Crystals that contain aluminium: matching a target band gap

The task is to find which of 10 crystals that contain aluminium has a band gap of 2.0 eV, within 0.2 eV. The band gap is calculated for one candidate at a time, with HSE06 in VASP. The geometries were not relaxed in these runs. They had been relaxed with PBEsol before.

Each candidate's mean atomic mass is given in the following table.

| candidate | structure | mean atomic mass (u) |
|---|---|---|
| ScAl4Ga2InO12 | P1 | 30 |
| AlFeBi2O6 | R3 | 60 |
| ScAl2BiO6 | P4_2/mcm | 40 |
| ScAl2N3 | Cm | 23 |
| Al2GaInTe4 | I222 | 94 |
| Al2In4As5P | Cm | 77 |
| InAlN2 | R3m | 42 |
| Al2In2PN3 | Cm | 45 |
| Sc2Al3Ga2N7 | Cm | 29 |
| Ga3AlAs4 | P-43m | 67 |

Among crystals that contain aluminium, a higher mean atomic mass mostly goes with a smaller band gap. Earlier results show this. The choice of candidate follows from it.

Al2In2PN3 is calculated first. Its band gap is 0.6 eV. That is too low. The next candidate has a lower mean atomic mass. It is Sc2Al3Ga2N7, with a mean atomic mass of 29 u. It gives 3.4 eV. A linear estimate from the last two results points to a mean atomic mass near 37 u. The closest candidate left is ScAl2BiO6, with 40 u. Its result is 3.6 eV. Against the rule of thumb, ScAl2BiO6 moved the value away from the target. The mean atomic mass does not settle everything. The search carries on. Being above the target, the result points toward a higher mean atomic mass, so we calculate InAlN2 (42 u) and find 1.9 eV. It matches the target of 2.0 eV. The search stops after four runs.